Using MACE-MPA-0 in MACE 0.3.16, I looked for the biaxial strain in the (001) plane that brings the in-plane stress of CaCu2O3 (Pmmn) to -0.75 GPa, to within 0.20 GPa. Keep in mind that we can run it at -1, -0.5, +0.5 and +1 %, and at no other setting.

Starting at +1 %, the result was 1.73 GPa. The value so far is too high. Since more stretching needs more tensile stress, the next setting belongs on the side that corrects this, so I tried +0.5 %, which gives 0.86 GPa. Drawing a straight line through the last two results puts the target at roughly -0.43 %. The closest setting I could use was -0.5 %, and it gave -0.86 GPa. That meets the target within the tolerance, so there was no need to go further. In all, the search used three runs.